Searching crystals that contain gold for a wanted Fermi velocity

The question: which of 8 crystals that contain gold has a Fermi velocity of 2.79 ×10⁵ m/s, within 0.20 ×10⁵ m/s? The Fermi velocity is calculated with r2SCAN in Quantum ESPRESSO, one candidate at a time. The crystal structures were relaxed beforehand with PBEsol. The mean atomic mass is available for all candidates:

\begin{tabular}{lrr}
\hline
candidate & structure & mean atomic mass (u) \\
\hline
AgAuPt2 & Pmm2 & 173.75 \\
CuAuO2 & P-3m1 & 73.13 \\
BaMnAu2 & P4/mmm & 146.55 \\
AuPd & R-3m & 151.69 \\
ScAlCdAu & F-43m & 95.33 \\
ZnAu3 & Cu3Au type & 164.07 \\
AgAuO2 & P-3m1 & 84.21 \\
Ni2AgAu & Pmm2 & 105.56 \\
\hline
\end{tabular}

We know something from earlier results. In crystals that contain gold, the Fermi velocity is mostly higher when the mean atomic mass is higher. The search uses this.

Starting with ZnAu3, we obtain 10.47 ×10⁵ m/s.

Above the target, so we move to a lower mean atomic mass. CuAuO2 (73.13 u) yields 2.18 ×10⁵ m/s.

Linear estimate from the last two results: mean atomic mass about 79.82 u. Closest remaining candidate AgAuO2 (84.21 u) gives 2.67 ×10⁵ m/s.

This is the crystal we wanted. No further candidates are needed.